### Screening crystals of space group R3m by volume per atom

Goal: a volume per atom of 24.260 Å³, to within 0.600 Å³. The candidates are 8 crystals of space group R3m. GFN1-xTB calculations in tblite 0.8.0 are run for one at a time. The mean atomic mass of each candidate is already known:

```
candidate   mean atomic mass (u)
Al3Ga2AsP4                  41.9
Si5Ge3Sn2                   59.6
GaIn4As3P2                  81.6
Si9Sn7                      67.7
BN                          12.4
NbSi7C8                     24.1
Ga5In2P7                    56.8
Ga4BAs5                     66.4
```

The choice is guided by earlier results. In crystals of space group R3m, a higher mean atomic mass mostly comes with a larger volume per atom. The search begins with Al3Ga2AsP4. It gives 21.922 Å³. Too low. We move to a higher mean atomic mass and pick Ga5In2P7 (56.8 u). The result is 23.265 Å³. The linear estimate is a mean atomic mass of about 67.8 u. Nearest among the rest is Si9Sn7, with 67.7 u. Its result is 26.479 Å³. Next comes a linear estimate: a mean atomic mass of about 60.2 u. That points to Si5Ge3Sn2, whose mean atomic mass is 59.6 u. It gives 24.600 Å³. The result matches 24.260 Å³ within the tolerance. The search among the crystals stops here.